Calculations with MACE-MPA-0 in MACE determine the defect formation energy of 12 hafnium vacancies, one at a time, until one comes to 5.0 eV, within 0.2 eV. The following values of outward shift of the neighbours come from earlier calculations on the candidates.

| candidate | crystal structure | defect | mean outward shift of neighbours (Å) |
|---|---|---|---|
| Hf3CN2 | I4/mmm | Hf vacancy (next to 4 C and 2 N), cell of 29 atoms | 0.1 |
| Hf2Ti6CN7 | I4/mmm | Hf vacancy, cell of 31 atoms | 0.0 |
| Hf2TiC2N | I4mm | Hf vacancy (next to 5 C and 1 N), cell of 29 atoms | 0.1 |
| HfTeS | – | Hf vacancy, sheet, cell of 35 atoms | 0.3 |
| HfCoNiSi2 | I-4m2 | Hf vacancy, cell of 24 atoms | 0.0 |
| ZrHfN2 | P-3m1 | Hf vacancy (site 1 of 2), cell of 35 atoms | 0.1 |
| HfTaAlC | P-3m1 | Hf vacancy, cell of 31 atoms | 0.1 |
| HfTi3CN3 | R3m | Hf vacancy, cell of 31 atoms | 0.1 |
| Hf2Si | I4/mcm | Hf vacancy, cell of 23 atoms | 0.0 |
| ZrHf3O8 | Pmm2 | Hf vacancy (site 2 of 2), cell of 23 atoms | 0.3 |
| Hf2CrCN2 | P3m1 | Hf vacancy (next to 3 C and 3 N), cell of 23 atoms | 0.0 |
| HfSeS | – | Hf vacancy (next to 4 S and 2 Se), sheet, cell of 35 atoms | 0.1 |

Earlier data on hafnium vacancies show that the defect formation energy is mostly higher where the outward shift of the neighbours is larger. This holds for hafnium vacancies and directs the search.

The first candidate is the Hf vacancy in ZrHf3O8, with a defect formation energy of 16.2 eV. The target lies below this value, so the Hf vacancy in Hf2Ti6CN7, at a smaller outward shift of the neighbours of 0.0 Å, is calculated next: 4.5 eV. The target lies above this value, so the Hf vacancy in Hf3CN2, at a larger outward shift of the neighbours of 0.1 Å, is calculated next: 5.0 eV. This crystal meets the target of 5.0 eV, so the search stops here.